## Searching over the biaxial strain in the (0001) plane for a target density in HfSn3Se6S2 (P3m1)

At what biaxial strain in the (0001) plane does the density of HfSn3Se6S2 (P3m1) reach 6.111 g/cm³, to within 0.008 g/cm³? We answer this with calculations using LDA in SIESTA. Calculations can only be run at the following settings: -0.8, 0, +0.8 and +1.6 %.

Starting at 0 %, we obtain 6.209 g/cm³. The current value is too high, and stretching a crystal usually lowers its density. This points towards +0.8 %, where the result is 6.161 g/cm³. From a straight line through the two most recent points, the target lies near +1.63 %. At +1.6 %, the nearest available setting, the result is 6.115 g/cm³. This result is close enough to the target, so no further runs are needed.